This experiment searches 14 crystals of space group R3m that contain silver for an elastic constant C33 of 173 GPa, allowing 3 GPa either way. Each candidate is calculated separately with EAM, using LAMMPS 22 Jul 2025. Before the search starts, the mean nearest-neighbour distance of the candidates is already available from earlier calculations. The values are collected here.

```
candidate  mean nearest-neighbour distance (Å)
Al3Cu3Ag                                 2.657
CoCu2Ag                                  2.571
Al2CuAg2                                 2.759
AlCu3Ag                                  2.655
CoNi3Ag4                                 2.659
Cu2AgPt                                  2.601
CoCuAg2                                  2.621
CoCu2Ag2                                 2.643
Ti2Cu2Ag                                 2.731
Al2CuAg                                  2.738
Co2Cu2Ag                                 2.552
Al3CuAg                                  2.756
Al2Cu2Ag                                 2.722
Al3NiAg                                  2.737
```

For crystals of space group R3m that contain silver, earlier results suggest that the mean nearest-neighbour distance and the elastic constant C33 mostly move in opposite directions. Candidates with a larger mean nearest-neighbour distance are therefore expected to have a lower elastic constant C33.

Candidate 1 is CoCu2Ag2, giving 206 GPa.

Because the last result exceeds the target, Al2Cu2Ag is taken next for its larger mean nearest-neighbour distance of 2.722 Å. Its result is 172 GPa.

This value satisfies the tolerance, and the search among the crystals stops with this one.